# The film height of YCI (single layer) as a function of strain along the line at right angles to a shortest lattice vector under uniaxial stress

Using UPET with PET-MAD-S 1.6, we search for the strain along the line at right angles to a shortest lattice vector under uniaxial stress giving YCI (single layer) a film height of 6.834 Å, within 0.006 Å. Any run has to use one of 0, +1.5, +3 and +4.5 %.

A first run at 0 % returns 6.961 Å. Because the first run already sat at one end of the range and came out too high, the search can only move to one side. With +3 %, the result is 6.873 Å. The linear estimate from the last two runs is about +4.3 %. At +4.5 %, the nearest setting available, the result is 6.834 Å. This lies within the tolerance of the target, so the search ends after three runs.